Using Quantum ESPRESSO at the PBEsol level, we looked for a crystal among 12 crystals of four elements whose net spin moment per atom is 1.0 μB, within 0.1 μB, one calculation at a time. Earlier calculations give the density of states near the Fermi level of each candidate:

| candidate | structure | DOS within 0.2 eV of the Fermi level (states/eV per atom) |
|---|---|---|
| Mn3Ni3AsP2 | P-6 | 0.63 |
| ScTi2FeO6 | R3 | 0.36 |
| Ba2MgReO6 | Fm-3m | 0.46 |
| Fe3Co3Pb2C2 | P-4m2 | 0.90 |
| SrLaFe2O6 | P4/mmm | 0.31 |
| Mn6ZnInC2 | P4/mmm | 1.01 |
| MnFe3NiPt | Pm | 1.24 |
| MnGaCu2Se4 | I-4 | 0.31 |
| FeGe2Te2Se | P3m1 | 0.90 |
| K2MnCuF6 | Fm-3m | 0.17 |
| Mn2FeSe2S | P3m1 | 0.63 |
| La2NiSiO6 | P4/mmm | 0.16 |

For crystals of four elements, earlier results show that a higher density of states near the Fermi level mostly goes with a larger net spin moment per atom. The choice of candidate follows this.

We began with ScTi2FeO6, which gives 0.3 μB. The result is below the target, so we moved to Fe3Co3Pb2C2, whose density of states near the Fermi level is higher at 0.90 states/eV per atom. It gives 0.2 μB. The result for Fe3Co3Pb2C2 moved away from the target, against the rule of thumb, so the density of states near the Fermi level is not all that counts. The search continues. Since the value falls short, we chose MnFe3NiPt, with a higher density of states near the Fermi level of 1.24 states/eV per atom, and obtained 1.6 μB. From the last two runs, a linear estimate points to a density of states near the Fermi level of about 1.09 states/eV per atom. Mn6ZnInC2, with 1.01 states/eV per atom, is closest among the rest and yields 1.0 μB. At 1.0 μB, Mn6ZnInC2 meets the target, and the search needed four runs.